# Biaxial strain in the (001) plane as a handle on the mean nearest-neighbour distance of SiC (zinc blende)

Let's find, for SiC (zinc blende), the biaxial strain in the (001) plane at which the mean nearest-neighbour distance is 1.912 Å, allowing 0.002 Å either way. The calculations are done with non-SCC DFTB in DFTB+ 25.1. The runs available to us cover 0, +1, +2 and +3 %, and nothing in between.

We start at 0 % and get 1.898 Å.

With the value too low, and given that stretching a crystal usually moves its atoms apart, the next setting to try is +2 %. It gives 1.918 Å.

Drawing a straight line through these two points, the target falls at roughly +1.4 %. We go to +1 %, the closest setting we can use, and get 1.908 Å.

Neither +1 % nor +2 % gets within the tolerance, even though 1.912 Å lies between their results and they are neighbouring settings. So no setting fits. +1 % is the nearer one at 1.908 Å, and a straight-line estimate gives about +1.4 %.

To keep track, the table below lists every run in the order we made them.

```json
[
  {"strain (%)": 0, "mean nearest-neighbour distance (Å)": 1.898},
  {"strain (%)": 2, "mean nearest-neighbour distance (Å)": 1.918},
  {"strain (%)": 1, "mean nearest-neighbour distance (Å)": 1.908}
]
```